PBE+D3(BJ) calculations in VASP are run on 12 sheets that contain selenium, one at a time, until one shows an interlayer binding energy of 0.536 J/m² within 0.010 J/m². Earlier calculations give the layer spacing of each candidate:

| candidate | form | layer spacing (Å) |
|---|---|---|
| HfSe2 | turned 180°, Se over a hollow | 6.2834 |
| ZrSeS | parallel, S over Se | 6.4739 |
| TaSe2 | turned 180°, Se over Ta | 6.3633 |
| Al2SeS | parallel, Se over Al | 8.0191 |
| TiSe2 | parallel, Se over a deeper Se | 5.9386 |
| WTeSe | turned 180°, Te over W | 6.6426 |
| Ga2TeSe | turned 180°, Te over Ga | 8.1699 |
| PtSe2 | parallel, Se over a deeper Se | 4.9799 |
| PtTeSe | turned 180°, Te over Se | 6.4306 |
| InSe | parallel, Se over Se | 9.0914 |
| SnSe2 | parallel, Se over a deeper Se | 6.0088 |
| NbTeSe | turned 180°, Se over a hollow | 6.3744 |

The choice follows a trend from earlier results for sheets that contain selenium: where the layer spacing is larger, the interlayer binding energy is mostly lower.

The first candidate is SnSe2, with an interlayer binding energy of 0.349 J/m².

The value is too low. Moving to a smaller layer spacing, we take PtSe2, whose layer spacing is 4.9799 Å, and obtain 0.556 J/m².

This is too high, so the next candidate has a larger layer spacing: TiSe2, at 5.9386 Å. It gives 0.537 J/m².

This crystal is the match, and the search concludes.